Which biaxial strain in the (001) plane brings the density of LiLaSb2O7 (I-4m2) to 5.61 g/cm³ within 0.01 g/cm³? Runs with PET-OMat-S+D3(BJ) in UPET 0.3.1 answer this. The search is limited to -4.5, -3, -1.5 and 0 %. Runs at other settings are not possible.

First run: 0 %, giving 5.53 g/cm³. Because stretching a crystal usually lowers its density, a result that is too low calls for a move toward −1.5 %. That run gives 5.58 g/cm³.

From the last two runs, a straight line hits the target at roughly −2.4 %. At −3 %, the closest setting, the result is 5.62 g/cm³. The value is close enough. The search ends after three runs.